I search 10 films with (11-20) faces for an electron affinity of 4.379 eV, within 0.050 eV, calculating each candidate in turn with LDA in CP2K. The crystal structures used here had been relaxed beforehand with HSE06.

From earlier calculations I already have the band gap for every candidate:

```
candidate,crystal structure,film,band gap (eV)
Y2ZnNiO6(11-20),R-3,5.4 Å,0.388
Zn2Cd3Te3S2(11-20),R3m,8.5 Å,1.461
Ga4InP5(11-20),R3m,5.9 Å,0.464
Zn3HgS4(11-20),P3m1,3.9 Å,2.395
ZrZnN2(11-20),P3m1,9.8 Å,2.167
InBiO3(11-20),R3c,11.7 Å,2.350
SnPb3O6(11-20),R-3,11.9 Å,0.885
Mg2ZnCdO4(11-20),P3m1,6.7 Å,1.510
Al2Ga3SbP4(11-20),R3m,7.9 Å,0.950
MgTe(11-20),NiAs type,8.4 Å,1.455
```

For films with (11-20) faces, earlier results link a larger band gap to a lower value of electron affinity in most cases. I pick candidates with this in mind. My first run is for MgTe(11-20), and the result is 4.689 eV. Above the target. A crystal with a larger band gap comes next, Mg2ZnCdO4(11-20) with 1.510 eV, giving 4.361 eV. This crystal meets the target, and I end the search.